Finding a crystal with the wanted electron affinity among films with (010) faces

Using HSE06@PBE in GPAW 26.7.0, I went through 12 films with (010) faces one at a time to find one with an electron affinity of 0.99 eV, allowing 0.10 eV. Before these runs, the structures had already been relaxed with PBEsol. For each candidate, the band gap from earlier calculations is shown in the table.

| candidate | crystal structure | film | band gap (eV) |
|---|---|---|---|
| PbSO3(010) | P2_1/m | 5.3 Å | 4.39 |
| Hf2In2O7(010) | C2/m | 13.5 Å | 4.27 |
| CaF2(010) | Pnma | 7.1 Å | 8.66 |
| CaCdS2O8(010) | Amm2 | 6.9 Å | 5.77 |
| Li3AuS2(010) | Ibam | 5.6 Å | 3.11 |
| Ga3InAs2P2(010) | Cm | 8.0 Å | 1.76 |
| BaCSNCl(010) | P2_1/m | 4.6 Å | 5.37 |
| AlGaIn3P5(010) | Cm | 6.0 Å | 1.17 |
| InAlN2(010) | Pmc2_1 | 11.5 Å | 2.13 |
| SiGeO4(010) | Pmn2_1 | 8.7 Å | 5.09 |
| GaAlP2(010) | Pmc2_1 | 13.3 Å | 2.38 |
| Ga3As2P(010) | Imm2 | 17.8 Å | 1.51 |

In earlier results for films with (010) faces, the electron affinity was mostly smaller when the band gap was larger, which I used to pick the next candidate.

1. The search began with CaCdS2O8(010), for which I got 3.15 eV.
2. That was too high, so I took a crystal with a larger band gap next: CaF2(010), with a band gap of 8.66 eV. It gave 1.01 eV.

That was within the tolerance of the target, so this crystal was the one I was looking for.